Using PBE in VASP, I searched for the biaxial strain in the (0001) plane at which the calculated volume per atom of Ti (hcp) equals 17.50 Å³ to within 0.02 Å³. Calculations can be carried out only at the following settings: -1, -0.5, 0, +0.5 and +1 %.

I started the search at 0 %, which gave 17.30 Å³.

Given that stretching a crystal usually gives it more volume, and that the value so far was too low, the appropriate next setting was +1 %. At this setting I found 17.49 Å³. This is close enough to 17.50 Å³ to fall within the tolerance, so no further runs were needed.